Here's the question: at which pressure does the density of AlGaSbAs (P3m1) reach 4.935 g/cm³, to within 0.030 g/cm³? We answer it with PBEsol calculations in VASP 6.6.1. Our options for the calculation are 0, 1, 2 and 4 GPa. Any answer has to be one of these.

At 0 GPa, the first calculation comes out at 4.732 g/cm³. Here is the reasoning. The value is too low, and pressure raises the density. Following that, we pick 1 GPa and get 4.809 g/cm³. From a linear estimate based on the last two runs, the target should be near 2.6 GPa, so the next run is at 2 GPa, the nearest available, giving 4.881 g/cm³. We moved toward the target but fell short. Continuing in the same direction to 4 GPa gives 5.016 g/cm³. That leaves us with no match. The neighbours 2 GPa and 4 GPa straddle 4.935 g/cm³ without either meeting the tolerance. Closest is 2 GPa, with 4.881 g/cm³. If we just draw a straight line between their results, it reaches 4.935 g/cm³ around 2.8 GPa.